Tuning of the volume per atom of Li4Fe3CoO8 (R-3m) by strain along [0001] under uniaxial stress

The strain along [0001] under uniaxial stress at which the volume per atom of Li4Fe3CoO8 (R-3m) reaches 8.587 Å³ within 0.006 Å³ is sought. It is determined by PBEsol calculations with Quantum ESPRESSO 7.5. The settings available for runs are limited to -1, -0.5, 0, +0.5 and +1 %.

Starting at 0 %, the result is 8.640 Å³. It is known that stretching a crystal usually gives it more volume. With the current value too high, -0.5 % was therefore chosen next, and 8.613 Å³ was obtained.

A straight line through the last two runs reaches the target at about -0.98 %. The nearest available setting is -1 %, which gives 8.587 Å³. With this, 8.587 Å³ is matched within the tolerance after three runs, and the search is closed.